The biaxial strain in the (010) plane at which MgAl2S4 (Pnma) reaches a desired mean nearest-neighbour distance

At which biaxial strain in the (010) plane does the mean nearest-neighbour distance of MgAl2S4 (Pnma) reach 2.3119 Å, within 0.0010 Å? Calculations with PET-OMat-S+D3(BJ) in UPET answer this. Only the settings 0, +0.75, +1.5 and +2.25 % are available for calculation.

A first calculation at 0 % yields 2.3094 Å.

So far the result is too low, and physics points the way: stretching a crystal usually moves its atoms apart. The search therefore tries +0.75 % and obtains 2.3158 Å. Neither 0 % nor +0.75 % hits the target within the tolerance, although these neighbouring settings bracket 2.3119 Å. The closest result belongs to 0 %, at 2.3094 Å. Drawing a straight line between the two gives an estimate of about +0.29 % for where the target lies.